Screening crystals that contain nickel for a chosen maximum atomic spin moment

Task: find which of 11 crystals that contain nickel had a maximum atomic spin moment of 2.39 μB, within 0.06 μB. The maximum atomic spin moment was calculated with PBE in Quantum ESPRESSO, one candidate at a time. Geometry: relaxed with PBEsol prior to the calculations recorded here.

The density of states near the Fermi level of each candidate was already known from earlier calculations:

| candidate | DOS within 0.2 eV of the Fermi level (states/eV per atom) |
|---|---|
| Mn3NiN (P4/mmm) | 0.9 |
| Fe2CoNi (Pmmm) | 1.0 |
| FeNi (Pmm2) | 0.8 |
| Mn2CoNiSb2 (R3m) | 0.4 |
| MnFe2Ni2Pt3 (Pmm2) | 0.9 |
| FeNi3 (R-3m) | 1.2 |
| NiReBi (half-Heusler) | 1.2 |
| FeNiPt2 (Pmmm) | 1.0 |
| FeNiPt2 (P4/mmm) | 0.8 |
| Fe2CoNi2 (I4mm) | 1.4 |
| Ni3Pt (R-3m) | 1.6 |

Previous results for crystals that contain nickel had shown that the maximum atomic spin moment was mostly smaller where the density of states near the Fermi level was higher. This was used to pick candidates. Started with FeNi3, which gave 2.46 μB. The last result was above the target. Next was Fe2CoNi2, chosen for its higher density of states near the Fermi level of 1.4 states/eV per atom, and it gave 2.36 μB. That matched the target of 2.39 μB within the tolerance, and the search among crystals stopped here.